Using UPET 0.3.1 with PET-OMat-S, we search for the pressure that gives Ca2TaSbO6 (I4/m) a mean nearest-neighbour distance of 2.115 Å, accepting any result within 0.001 Å of this value. Within the present set of calculations, the setting can take only the values 0, 2, 4 and 6 GPa, and values in between are not accessible.

The search opens with a run at 0 GPa, which gives 2.118 Å. As the current result is too high and pressure usually brings the atoms closer together, the search continues on the side this indicates, with 4 GPa. That run gives 2.105 Å. Since the results at 0 GPa and 4 GPa bracket the target, we continue at 2 GPa, which lies between them, and obtain 2.111 Å. No setting reaches the target of 2.115 Å within the tolerance. The results for the neighbouring settings 0 GPa and 2 GPa lie on either side of it, and 0 GPa, with 2.118 Å, is the closer one. A straight line through both results crosses the target at approximately 0.9 GPa.